Using UPET at the PET-OMat-S level, we search for the strain along [100] under uniaxial stress that brings the density of CoNi2Pd (C2/m) to 9.75 g/cm³ within 0.01 g/cm³. Within this study, simulations are restricted to -1, 0, +1 and +2 %.

A first calculation at +1 % returns 9.70 g/cm³.

At this stage the result is too low. It is known that stretching a crystal usually lowers its density. The search therefore moves to 0 %, which yields 9.74 g/cm³.

This value is within the tolerance, and the search stops here after two runs.